### Volume per atom of Nb3CS2 (P-3m1) as a function of pressure

At what pressure does the volume per atom of Nb3CS2 (P-3m1) reach 13.79 Å³, within 0.04 Å³? Calculations with PBEsol in VASP answer this. The choice of settings is fixed. Calculations can be done at 0, 3, 6, 9 and 12 GPa, and at no other values.

First try: 9 GPa. This gives 13.42 Å³. Here the result is too low. It is known that pressure lowers the volume per atom. Following this, we try 6 GPa. It yields 13.60 Å³.

Draw a straight line through the last two results. It hits the target at about 2.8 GPa. We run the nearest setting, 3 GPa, and get 13.79 Å³. The result matches 13.79 Å³ within the tolerance. We stop here.

Here are the runs, in the order in which they were carried out.

```
pressure (GPa)	volume per atom (Å³)
9	13.42
6	13.60
3	13.79
```